### Elastic constant C11 across crystals that contain lithium: progress toward a match

We have been working through 11 crystals that contain lithium to find one with an elastic constant C11 of 330.06 GPa, within 7.00 GPa, by calculating the elastic constant C11 of each candidate in turn with PET-OMat-S in UPET 0.3.1.

The volume per atom of each candidate is known from earlier calculations and is listed in the table below.

```
candidate     structure  volume per atom (Å³)
LiCu2            P6/mmm                 12.66
Li2FeTe2          P-4m2                 25.86
Li2TaPO6            R-3                  9.12
LiBiTe2        I4_1/amd                 30.16
Li2CrF6        P4_2/mnm                 10.84
LiHg          CsCl type                 18.53
Li2TiAl         Heusler                 14.88
Li3P           P6_3/mmc                 14.61
LiGaGe     half-Heusler                 18.08
Li2TiZnO4         P-6m2                 10.80
LiAl3Ni12        P4/mmm                 11.12
```

Among crystals that contain lithium, a larger volume per atom has generally gone together with a lower elastic constant C11 in earlier results, so the search was steered accordingly.

For LiGaGe, the first candidate, the elastic constant C11 turned out to be 78.08 GPa. That was lower than wanted, so the search continued with Li2TiZnO4, which has a smaller volume per atom at 10.80 Å³. Its result was 170.00 GPa. This is too low, so we turned next to a crystal with a smaller volume per atom, namely Li2TaPO6, whose volume per atom is 9.12 Å³. It gave 334.73 GPa. That matches the target of 330.06 GPa, and the search was complete.